Searching crystals of space group P4/mmm for a given formation energy

Calculations with rVV10, run in VASP 6.6.1, are made one candidate at a time to find which of 12 crystals of space group P4/mmm reaches a formation energy of −0.3505 eV/atom, within 0.0200 eV/atom. Earlier calculations give the mean nearest-neighbour distance for every candidate, as shown in the table.

```json
[
  {"candidate": "Al4Ni3Ag", "mean nearest-neighbour distance (Å)": 2.55},
  {"candidate": "CdPbSe2", "mean nearest-neighbour distance (Å)": 3.02},
  {"candidate": "CdSnSe2", "mean nearest-neighbour distance (Å)": 2.97},
  {"candidate": "GeSnTe2", "mean nearest-neighbour distance (Å)": 3.15},
  {"candidate": "GeSnS2", "mean nearest-neighbour distance (Å)": 2.86},
  {"candidate": "Al4Ni3Pt", "mean nearest-neighbour distance (Å)": 2.54},
  {"candidate": "GePbSe2", "mean nearest-neighbour distance (Å)": 3.02},
  {"candidate": "AlAuO2", "mean nearest-neighbour distance (Å)": 2.04},
  {"candidate": "Al4CoNi3", "mean nearest-neighbour distance (Å)": 2.50},
  {"candidate": "Mg3BN3", "mean nearest-neighbour distance (Å)": 1.76},
  {"candidate": "CdGeSe2", "mean nearest-neighbour distance (Å)": 2.88},
  {"candidate": "GeSnSe2", "mean nearest-neighbour distance (Å)": 2.98}
]
```

Earlier results for crystals of space group P4/mmm show that those with a larger mean nearest-neighbour distance mostly have a higher formation energy. This guides the choice of candidates.

We start with Al4Ni3Ag, which gives −0.4995 eV/atom.

The value falls short of the target, so the next choice is CdGeSe2, whose mean nearest-neighbour distance is larger at 2.88 Å. Its result is −0.3650 eV/atom.

The result is close enough to −0.3505 eV/atom, so this crystal is the one the search was looking for.